# Search among crystals that contain cobalt for a crystal with the wanted density

We search 11 crystals that contain cobalt for a density of 11.9 g/cm³, within 0.3 g/cm³, running MACE-MPA-0 in MACE on a single candidate at each step. For all candidates, the mean atomic mass is available beforehand, as listed below.

\begin{tabular}{lrr}
\hline
candidate & structure & mean atomic mass (u) \\
\hline
CoNiSi & Amm2 & 48.6 \\
CoAuSi2 & Pmn2\_1 & 78.0 \\
CoCu3 & Cmcm & 62.4 \\
Al5Co & P4/mmm & 32.3 \\
MnFeCo2Ni2Pt2 & P4/mmm & 92.0 \\
CoSi & rock salt & 43.5 \\
CoNiRu & P2\_1/m & 72.9 \\
TiTaCo2 & P4/mmm & 86.7 \\
CoNiPdPt & Pmmm & 104.8 \\
CoCuAg & P3m1 & 76.8 \\
FeCo & C2/m & 57.4 \\
\hline
\end{tabular}

Earlier results for crystals that contain cobalt show that those with a higher mean atomic mass mostly have a higher density. This guides the choice of the next candidate.

1. A calculation on CoSi opens the search and returns 5.7 g/cm³.
2. The result lies below the target. We move to a higher mean atomic mass and take MnFeCo2Ni2Pt2 (92.0 u), which yields 12.0 g/cm³.

This meets the target of 11.9 g/cm³, and the search stops after two runs.